Aim: find the biaxial strain in the (0001) plane at which Mo4Te6SeS (P3m1) has an in-plane stress of -2.322 GPa, within 0.300 GPa. The runs use r2SCAN+rVV10 in VASP 6.6.1. Worth bearing in mind that runs are limited to -1.6, -0.8, +0.8 and +1.6 %.

A first calculation at +0.8 % comes out at 1.336 GPa. Current result too high. Physically, more stretching needs more tensile stress. That points towards -0.8 %, which returns -1.421 GPa. On a straight line through the last two results, the target would lie at about -1.32 %. The nearest setting to hand is -1.6 %. It gives -2.939 GPa. Neither -1.6 % nor -0.8 % is close enough, although -2.322 GPa lies between their results and no setting exists in between. The nearer of the two is -1.6 %, at -2.939 GPa. A linear estimate gives roughly -1.27 % for the target.